At which biaxial strain in the (110) plane does the mean nearest-neighbour distance of Si2Sn (I-4m2) come to 2.5079 Å, within 0.0010 Å? I answered this with GFN1-xTB calculations in tblite 0.8.0. The settings are limited to -1.6, -0.8, 0, +0.8 and +1.6 %, so any run has to use one of them.

The search began at -0.8 %, with a result of 2.4965 Å. The current value is too low. Stretching a crystal usually moves its atoms apart, so I chose 0 % as the next setting. It gave 2.5021 Å. A linear estimate from the last two runs points to about +0.83 %. I used +0.8 %, the closest available setting, and it gave 2.5078 Å. Since this lies within the tolerance, no further runs were needed. The search took three runs in total.

All runs mentioned so far are listed below in the order in which they were run.

```json
[
  {"strain (%)": -0.8, "mean nearest-neighbour distance (Å)": 2.4965},
  {"strain (%)": 0, "mean nearest-neighbour distance (Å)": 2.5021},
  {"strain (%)": 0.8, "mean nearest-neighbour distance (Å)": 2.5078}
]
```